Share of Ti replaced by Sn required for a target volume per atom of TiO2 (I4_1/amd)

The share of Ti replaced by Sn is sought at which TiO2 (I4_1/amd) has a volume per atom of 11.3 Å³ within 0.1 Å³. Each run is a PBEsol calculation in the unnamed code. Settings other than 0, 25, 50, 75 and 100 % are not available.

First run: 50 %, with 12.7 Å³. Too high, with no direction known from one run. A second run at 75 % gives 13.2 Å³. Wrong direction. The next run, on the other side at 0 %, gives 11.3 Å³. This meets the target within the tolerance, and no further runs are needed.